Crystals that contain germanium: a search on minimum direct gap

Question: which of 8 crystals that contain germanium has a minimum direct gap of 4.1 eV, within 0.1 eV? We calculate the minimum direct gap one candidate at a time, using r2SCAN in GPAW 26.7.0. All calculations start from structures relaxed with LDA.

The table below gives the known mean atomic mass of each candidate.

| candidate | structure | mean atomic mass (u) |
|---|---|---|
| Ge5SnN8 | R-3m | 42.4 |
| SiGe2 | Pmn2_1 | 57.8 |
| Si3Ge | P3m1 | 39.2 |
| TiGeC2 | P6_3mc | 36.1 |
| MgGeO3 | R-3 | 29.0 |
| ZrGe5N8 | R-3m | 40.5 |
| ZrGeO3 | Amm2 | 42.4 |
| HfGe5N8 | R-3m | 46.7 |

The choice is guided by earlier results for crystals that contain germanium. They show that a higher mean atomic mass mostly comes with a smaller minimum direct gap.

1. First up is ZrGe5N8, with a minimum direct gap of 1.4 eV.
2. The result is below the target. The next candidate should have a lower mean atomic mass. We take MgGeO3, whose mean atomic mass is 29.0 u, and get 5.1 eV.
3. Above target. The next choice is TiGeC2, with a higher mean atomic mass of 36.1 u. Its result is 1.6 eV.

The mean atomic mass range left open by the search is 29.0 u to 36.1 u. This range follows from the results so far and the rule used to pick candidates. There are no untried candidates inside it. The search therefore ends here, after three runs. Of the crystals tried, MgGeO3 came closest with 5.1 eV.